### Adjusting the uniaxial stress of Sr2MoO4 (I4/mmm) by strain along [110] under uniaxial stress

Calculations with PBEsol in VASP are carried out at several settings of strain along [110] under uniaxial stress in order to determine where the uniaxial stress of Sr2MoO4 (I4/mmm) reaches −4.259 GPa, within 0.400 GPa. Runs can be carried out at -2.4, -1.2, +1.2 and +2.4 % only.

An initial calculation at −1.2 % yields −2.090 GPa. The present value is too high. As more stretching needs more tensile stress, the appropriate next setting is −2.4 %. The calculation at this setting gives −4.288 GPa. The result matches the target within the tolerance, and the workflow stops after two runs. The setting at which the value would equal −4.259 GPa exactly is, by interpolation, about −2.38 %.